**Finding the biaxial strain in the (001) plane that gives Ta5NbN3 (Cm) the wanted volume per atom**

I need the biaxial strain in the (001) plane at which Ta5NbN3 (Cm) has a volume per atom of 13.024 Å³, with a tolerance of 0.020 Å³. To find it I ran LDA calculations in SIESTA 5.4.2 at several settings. The settings open to me are -1, 0, +1 and +2 %. Nothing in between can be run.

At 0 % the result is 12.881 Å³. The value so far is too low. Since stretching a crystal usually gives it more volume, I moved to +2 %, which gave 13.164 Å³. A linear estimate from the last two points puts the target near +1.0 %. I ran the closest setting, +1 %, and got 13.017 Å³. That is within tolerance, so I stopped there.